Volume per atom of Zn3HgTeS3 (Cm) as a function of strain along [001] under uniaxial stress

Calculations with r2SCAN in the unnamed code are used to determine the strain along [001] under uniaxial stress at which Zn3HgTeS3 (Cm) has a volume per atom of 23.041 Å³, within 0.010 Å³. Calculations are available only at -1.5, -0.75, 0, +0.75 and +1.5 %, so the question can be answered only for these settings.

For the first run, at 0 %, the value obtained is 23.122 Å³. Given that stretching a crystal usually gives it more volume, and that the present value is too high, the setting -0.75 % follows. Its result is 23.046 Å³. Since the target of 23.041 Å³ is met within the tolerance, the search stops here.